Screening crystals that contain rubidium for a target longitudinal speed of sound

Among 8 crystals that contain rubidium, the aim is to find a crystal with a longitudinal speed of sound of 2.2 km/s, within 0.1 km/s. Each candidate is calculated in turn, using PET-MAD-S 1.6 in UPET 0.3.1. Each candidate's volume per atom has been calculated before, and the table below summarizes these results.

| candidate | structure | volume per atom (Å³) |
|---|---|---|
| Rb2PtCl6 | Fm-3m | 27.810 |
| Rb5CuSe3 | P-62m | 40.065 |
| RbAgS | P4/nmm | 25.598 |
| CsRbHfF6 | P3m1 | 18.280 |
| Rb2Na2Se3S3 | Cm | 28.481 |
| Cs2RbBiH6 | Fm-3m | 23.177 |
| RbBaI3 | Pnma | 47.231 |
| RbTe2Se6 | R-3m | 34.889 |

For crystals that contain rubidium, a larger volume per atom has mostly been found together with a lower longitudinal speed of sound in earlier results. The search uses this to decide which candidate to calculate next. Beginning with RbAgS, the workflow obtains a longitudinal speed of sound of 3.1 km/s. This is too high, so the next candidate should have a larger volume per atom. The choice is RbBaI3, whose volume per atom is 47.231 Å³, and it gives 2.2 km/s. The result matches the target of 2.2 km/s within the tolerance, so the search stops with this crystal.